### A search of crystals of space group Cm for a given minimum direct gap

Task: find which of 13 crystals of space group Cm has a minimum direct gap of 4.946 eV, within 0.100 eV. Minimum direct gap is calculated one candidate at a time with PBE0@PBE in GPAW. Structural relaxation was done separately, with PBE, before these runs.

The table gives the known mean atomic mass of every candidate.

| candidate | mean atomic mass (u) |
|---|---|
| AlGa2InO6 | 37.7 |
| ZnCdSn2O6 | 51.1 |
| ZnCd2Te2S | 96.2 |
| Si13Ge3 | 36.4 |
| Si3Sn2C5 | 38.2 |
| Al3InO6 | 29.2 |
| Si3Ge2C5 | 29.0 |
| SiGe2PbS5 | 60.1 |
| Si7Ge3 | 41.4 |
| Al2GaN3 | 27.6 |
| Al5GaN6 | 24.1 |
| Al2Ga2InAs5 | 68.3 |
| Si3Pb2C5 | 55.9 |

Among crystals of space group Cm, a higher mean atomic mass has mostly gone with a smaller minimum direct gap in earlier results. The search uses this to choose candidates.

1. The first candidate is AlGa2InO6, with a minimum direct gap of 4.555 eV.
2. Al3InO6 follows, chosen for its lower mean atomic mass of 29.2 u. Result: 4.990 eV.

With this result inside the tolerance, this crystal is the answer. The search ends.